## Point defects in crystals that contain silver: locating a crystal with a prescribed change in volume per atom

We searched 9 point defects in crystals that contain silver for a crystal whose change in volume per atom equals 0.92 % to within 0.09 %, calculating one candidate at a time with LDA in the unnamed code.

Previously calculated values of the distance to the site's neighbours for the candidates are summarised below.

```
candidate   crystal structure                                              defect  mean distance to neighbours (Å)
Ti2Ag                  I4/mmm                          In-doped, cell of 27 atoms                           2.8862
Al5Ag                    P2/m                           B-doped, cell of 36 atoms                           2.7849
Cu2AgSn                P2_1/m                                            12.5% Fe                           2.7012
Cu3Ag3Sn2                Pmm2  8.33% Cd, −0.75% biaxial strain in the (100) plane                           2.8348
AlAgTe2                 I-42d                                              25% Sn                           2.8818
LiAg7                   Fm-3m                          Cu-doped, cell of 32 atoms                           2.7650
CsAg4Se3               P4/mmm                           N-doped, cell of 32 atoms                           2.1122
Cd2AgAu               Heusler                                            12.5% Zn                           2.8109
Ni4AgAuSn4                 Pm                                              25% As                           2.3949
```

Candidates were selected using the trend found earlier for point defects in crystals that contain silver: a larger distance to the site's neighbours mostly came with a larger change in volume per atom.

The first candidate was Cu-doped LiAg7, for which the change in volume per atom came out as -1.12 %. As the last result was too low, the search moved to a larger distance to the site's neighbours and took In-doped Ti2Ag (2.8862 Å), giving 0.87 %. This crystal met the requirement, and the search ended after two runs.